Which of 8 crystals with the zinc-blende structure has a band gap of 4.5 eV, to within 0.1 eV, is determined by calculating one candidate after another with r2SCAN0 in VASP 6.6.1.

Known values of the mean atomic mass are collected for every candidate in the table below.

| candidate | mean atomic mass (u) |
|---|---|
| BaS | 84.70 |
| KI | 83.00 |
| CdS | 72.23 |
| CdTe | 120.00 |
| ZnSe | 72.18 |
| AgI | 117.39 |
| GaSb | 95.74 |
| HgTe | 164.09 |

Candidates were chosen with reference to earlier results for crystals with the zinc-blende structure, which show that a higher mean atomic mass mostly goes with a smaller band gap.

The search is started with KI, which gives 5.8 eV. Since the value is too high, the search moves to a higher mean atomic mass. For AgI, with 117.39 u, 3.4 eV is obtained. From a linear estimate, a mean atomic mass of about 101.63 u is expected to give the target. The calculation is therefore performed for GaSb (95.74 u), the closest remaining candidate, giving 2.0 eV. The result for GaSb departs from the target despite the rule of thumb. Since the mean atomic mass is evidently not all that matters, the search is continued with the remaining candidates. As the value falls short of the target, a candidate with a lower mean atomic mass is chosen, namely BaS (84.70 u), which yields 4.5 eV. This is within the tolerance of the target, 4.5 eV, and this crystal is therefore identified as the one sought. The search ended after four runs.